Finding the thickness of a film with (11-20) faces that gives RuMo (WC type) a chosen density of states near the Fermi level

Which thickness of a film with (11-20) faces gives RuMo (WC type) a density of states near the Fermi level of 0.889 states/eV per atom, within 0.020 states/eV per atom? To find out, we calculate the density of states near the Fermi level with PBEsol in Quantum ESPRESSO 7.5 at several settings. We can carry out runs at 4.1, 6.8, 9.6 and 12.3 Å and at no other settings.

The first run, at 4.1 Å, gives 1.325 states/eV per atom. Starting at an end of the range gave a value that was too high. That leaves a single direction to search in, and the next choice is 6.8 Å. It yields 1.157 states/eV per atom.

Since we are closer but not yet there, the next run goes further, to 9.6 Å. It gives 1.022 states/eV per atom. The last step went the right way but not far enough, so we go on to 12.3 Å. This gives 0.902 states/eV per atom. This meets the tolerance, and no further runs are needed.